In this example, runs with PBE in VASP are made at different settings of biaxial strain in the (100) plane until the volume per atom of Ni2Pt2Si3Ge (Pm) lies within 0.02 Å³ of 14.36 Å³. The setting can take only the values -1.6, -0.8, 0, +0.8 and +1.6 %, and each run uses one of these.

The search starts at 0 %. The result there is 14.22 Å³. Result so far: too low. Physical basis for the next step: stretching a crystal usually gives it more volume. Next setting: +1.6 %, giving 14.46 Å³. A straight line through the last two runs reaches the target at about +0.93 %. The nearest available setting is +0.8 %, which gives 14.35 Å³. This meets the target of 14.36 Å³ within the tolerance. The search is complete.